## Minimum direct gap among crystals that contain hafnium

Out of 11 crystals that contain hafnium, which one has a minimum direct gap of 4.97 eV (within 0.20 eV)? To find out, we calculated the minimum direct gap for the candidates one after the other, using MS2 in GPAW 26.7.0.

For each candidate, the formation energy is known from previous calculations:

```
candidate,structure,formation energy (eV/atom)
HfPbN2,P4/nmm,-0.6791
HfGaAu,half-Heusler,-0.5357
HfPbO3,cubic perovskite,-2.4792
HfRhAs,half-Heusler,-0.9519
HfMnIrGe,F-43m,-0.5379
HfTeF2,P4/mmm,-2.3460
HfO2,fluorite,-3.4678
HfO2,P4_2/nmc,-3.4872
CaHfN2,P4/nmm,-1.4023
BaHfN2,P4/nmm,-1.3613
HfO2,I4_1/amd,-3.4933
```

Earlier results for crystals that contain hafnium show that those with a higher formation energy mostly have a smaller minimum direct gap. We used this to guide which candidate to try.

We started with HfPbO3, which gives 2.45 eV. The value is below the target, so we picked HfO2 (I4_1/amd), which has a lower formation energy (-3.4933 eV/atom). Its result is 4.90 eV. Since this is within the tolerance of the target, we can stop here.